The task is to find the pressure that brings the band gap of Na2Pb2I3Cl3 (P-4m2) to 1.78 eV, within 0.02 eV, using PBE in VASP. Before guessing, remember that the setting can only be 0, 0.5, 1 and 2 GPa, because those are the runs we are able to do.

The first run, at 0 GPa, gives 2.00 eV. Look at where we started: an end of the range, and the value was already too high. Only one direction is left, so we go to 0.5 GPa, which gives 1.89 eV. From a linear estimate based on the last two runs, the target should be near 1.00 GPa, so the next run is at 1 GPa, the nearest available, giving 1.77 eV. That is within the tolerance, so we stop.